It was to be found which of 10 crystals of four elements reaches a maximum zone-centre phonon frequency without LO shift of 223.7 cm⁻¹, within 20.0 cm⁻¹. For this, the candidates were calculated one at a time with PET-OMat-S, using UPET. Listed below is the bulk modulus of each candidate, taken from earlier calculations.

| candidate | structure | bulk modulus (GPa) |
|---|---|---|
| Hf2TiMoC4 | C2/m | 260.96 |
| Zr2TaMoC4 | C2/m | 267.07 |
| Cd5HgTe5S | Cm | 36.34 |
| ScAlSeS2 | P2/m | 54.42 |
| LaAlFe2O6 | R3 | 155.46 |
| FeNi3PdPt3 | P-4m2 | 192.67 |
| Y2Sc2InN5 | Cm | 163.40 |
| Mg5HgTeSe5 | P3m1 | 42.08 |
| YScGa2N4 | P2/m | 176.14 |
| Ta3CrCN3 | Pm | 323.87 |

Earlier results for crystals of four elements show that those with a higher bulk modulus mostly have a higher maximum zone-centre phonon frequency without LO shift, and this was used to guide the choice of candidates. The search was started with YScGa2N4, which gave 615.7 cm⁻¹. The result exceeded the target, and Cd5HgTe5S, whose bulk modulus was 36.34 GPa, was chosen for its lower bulk modulus. It gave 227.4 cm⁻¹. This lies within the tolerance, and the search was stopped after two runs, with this crystal as the result.